Choosing strain along [001] under uniaxial stress to set the transverse strain of CuAg (P2_1/m)

Question: what strain along [001] under uniaxial stress gives CuAg (P2_1/m) a transverse strain of −0.267 %, within 0.060 %? The runs below use PBEsol as implemented in VASP. The settings I can compute are limited to -1.5, -0.75, +0.75 and +1.5 %.

Run one, at +1.5 %: −0.547 %. My current result is too low, and a crystal that is stretched in one direction usually shrinks across it. I therefore chose −0.75 % and obtained 0.301 %. A straight line through the last two runs reaches the target at about +0.76 %. The nearest available setting is +0.75 %, which gives −0.270 %. It matches the target of −0.267 % within the tolerance. Search complete.